Tuning the entropy at 298 K of Sr (fcc) by pressure

Problem: for Sr (fcc), which pressure brings the entropy at 298 K to 51.14 J/(K·mol of atoms) within 0.10 J/(K·mol of atoms)? Each trial is a PBEsol calculation in Quantum ESPRESSO 7.5. Runs are possible only at 0, 0.5, 1 and 1.5 GPa.

A first run at 0 GPa yields 52.77 J/(K·mol of atoms). An end setting was used first and its value is too high. Only one side is left to search, and 0.5 GPa comes next, with 51.88 J/(K·mol of atoms). A straight line through the last two runs reaches the target at about 0.92 GPa. The nearest available setting is 1 GPa, which gives 51.14 J/(K·mol of atoms). This matches 51.14 J/(K·mol of atoms) within the tolerance, which ends the search.

The following table summarizes every run described above, in order.

| pressure (GPa) | entropy at 298 K (J/(K·mol of atoms)) |
|---|---|
| 0 | 52.77 |
| 0.5 | 51.88 |
| 1 | 51.14 |